We search for the pressure at which the density of MnNi (CsCl type) reaches 8.197 g/cm³ within 0.040 g/cm³, computing each run with PBEsol in VASP 6.6.1. The setup permits runs at 0, 5, 10, 15 and 20 GPa. No intermediate or further settings enter the calculation.

At 0 GPa, the first calculation yields 7.978 g/cm³. So far the value is too low. We know that pressure raises the density. The next run therefore uses 10 GPa and returns 8.393 g/cm³.

From a linear estimate through the last two points, the target lies at about 5.3 GPa. At the nearest setting, 5 GPa, we find 8.201 g/cm³. That meets the tolerance, so no further run is needed.